Calculations with r2SCAN+D3(BJ)-ATM, performed with the unnamed code, are used to establish at which biaxial strain in the (001) plane the in-plane stress of K2S3 (Cmc2_1) comes to −1.36 GPa within 0.10 GPa. The settings open to calculation are restricted to -3, -1.5, +1.5 and +3 %.

The first run, at +1.5 %, gives 0.65 GPa. The value obtained so far is too high. Since more stretching needs more tensile stress, the next run is made at −1.5 %, which gives −0.68 GPa. A straight line through the last two runs reaches the target at about −3.0 %. The nearest available setting is −3 %, which gives −1.30 GPa. The tolerance is thereby met, and no further runs are needed.